This entry seeks, among 9 crystals of three elements, one with a volume per atom of 31.73 Å³, within 0.90 Å³. The volume per atom is calculated for one candidate at a time with PBE in GPAW. Below, the candidates appear with their mean atomic mass, which is known in advance.

<table>
<tr><th>candidate</th><th>structure</th><th>mean atomic mass (u)</th></tr>
<tr><td>HfWC2</td><td>P-6m2</td><td>97</td></tr>
<tr><td>ZnNi3N</td><td>Pm-3m</td><td>51</td></tr>
<tr><td>ZnCd2Se3</td><td>P3m1</td><td>88</td></tr>
<tr><td>Si2Te3S</td><td>C2</td><td>79</td></tr>
<tr><td>TiFeH2</td><td>Pmma</td><td>26</td></tr>
<tr><td>Zr5Hf3Si8</td><td>Pm</td><td>76</td></tr>
<tr><td>MoSiC2</td><td>P6_3mc</td><td>37</td></tr>
<tr><td>In4Te3S</td><td>Cmmm</td><td>109</td></tr>
<tr><td>Pb4Te3Se</td><td>P3m1</td><td>161</td></tr>
</table>

In earlier results for crystals of three elements, crystals whose mean atomic mass is higher mostly had a larger volume per atom. The search follows this rule within the family.

TiFeH2 comes first. Its volume per atom is 7.83 Å³. The value is below the target. A candidate with a higher mean atomic mass, In4Te3S at 109 u, gives 31.83 Å³. The search ends here, since this crystal meets the target of 31.73 Å³.